### A target minimum direct gap among crystals of three elements

Which of 13 crystals of three elements has a minimum direct gap of 1.8 eV, within 0.1 eV? The minimum direct gap is calculated with PBEsol in Quantum ESPRESSO, one candidate at a time.

The mean atomic mass of each candidate is known in advance, as the table shows:

| candidate | structure | mean atomic mass (u) |
|---|---|---|
| Rb3BrO | Pm-3m | 70.46 |
| InAgO2 | P6_3/mmc | 63.67 |
| Hf3SiO8 | Pmmm | 57.63 |
| LaInO3 | R-3c | 60.35 |
| Sr2OF2 | Cmmm | 45.85 |
| Sr6GaAs5 | P6_3/mcm | 80.84 |
| Hf3Sn3N8 | R3 | 71.69 |
| HfInAu | half-Heusler | 163.43 |
| TiSnO3 | cubic perovskite | 42.91 |
| HfGeO3 | cubic perovskite | 59.82 |
| Zr3TiO8 | P-43m | 37.46 |
| ScIn5N6 | Cm | 58.59 |
| BaTiO3 | cubic perovskite | 46.64 |

Earlier results for crystals of three elements show a pattern. Those with a higher mean atomic mass mostly have a smaller minimum direct gap. That helps steer the search. Starting with ScIn5N6, we get 0.4 eV. The result is too low. The next pick is Zr3TiO8, with a lower mean atomic mass of 37.46 u. It returns 3.5 eV. A straight line through the last two results puts the target at a mean atomic mass of about 49.05 u. Of the candidates left, BaTiO3 comes nearest, at 46.64 u. It gives 1.9 eV. That makes this crystal the answer. It took three runs to find it.